### On the ionisation energy of films that contain gallium and the choice of a crystal with a set value

To find which of 11 films that contain gallium reaches an ionisation energy of 5.426 eV to within 0.040 eV, candidates were calculated in turn using PBE as implemented in Quantum ESPRESSO.

The candidates and their mean nearest-neighbour distance, as known from earlier calculations, are set out below.

```json
[
  {"candidate": "ScGaN2(11-20)", "crystal structure": "P3m1", "film": "8.5 Å", "mean nearest-neighbour distance (Å)": 1.96},
  {"candidate": "AlGa3Sb2As2(11-20)", "crystal structure": "P3m1", "film": "6.3 Å", "mean nearest-neighbour distance (Å)": 2.52},
  {"candidate": "Ga2O3(100)", "crystal structure": "C2/m", "film": "12.1 Å", "mean nearest-neighbour distance (Å)": 1.89},
  {"candidate": "LiGaO2(110)", "crystal structure": "P4/mmm", "film": "4.2 Å", "mean nearest-neighbour distance (Å)": 1.97},
  {"candidate": "Al3GaIn2N6(10-10)", "crystal structure": "P31m", "film": "9.9 Å", "mean nearest-neighbour distance (Å)": 1.92},
  {"candidate": "GaN(110)", "crystal structure": "zinc blende", "film": "11.2 Å", "mean nearest-neighbour distance (Å)": 1.93},
  {"candidate": "AlGaTlP3(010)", "crystal structure": "Imm2", "film": "8.0 Å", "mean nearest-neighbour distance (Å)": 2.41},
  {"candidate": "GaAlN2(11-20)", "crystal structure": "P3m1", "film": "6.3 Å", "mean nearest-neighbour distance (Å)": 1.85},
  {"candidate": "Ga5AsP4(010)", "crystal structure": "Cm", "film": "7.9 Å", "mean nearest-neighbour distance (Å)": 2.37},
  {"candidate": "GaInO3(0001)", "crystal structure": "R-3", "film": "14.3 Å", "mean nearest-neighbour distance (Å)": 2.01},
  {"candidate": "Ga2InAsP2(100)", "crystal structure": "Imm2", "film": "8.1 Å", "mean nearest-neighbour distance (Å)": 2.42}
]
```

Earlier results for films that contain gallium show that those with a larger mean nearest-neighbour distance mostly have a lower ionisation energy, and this trend guided the choice.

The search begins with Ga2O3(100), which gives 7.039 eV. The result lies above the target, and the search moves to a larger mean nearest-neighbour distance. For AlGa3Sb2As2(11-20) (2.52 Å) the calculation yields 5.022 eV. As the value is below the target, Ga5AsP4(010) is chosen next for its smaller mean nearest-neighbour distance of 2.37 Å, and it gives 5.289 eV. The result lies below the target, and the search moves to a smaller mean nearest-neighbour distance. For GaInO3(0001) (2.01 Å) the calculation yields 6.102 eV. The search ended without a match. Taken together, the results and the rule that guided the search place the sought crystal at a mean nearest-neighbour distance between 2.01 Å and 2.37 Å, yet none of the remaining candidates falls within that interval. The closest value obtained was that of Ga5AsP4(010), at 5.289 eV.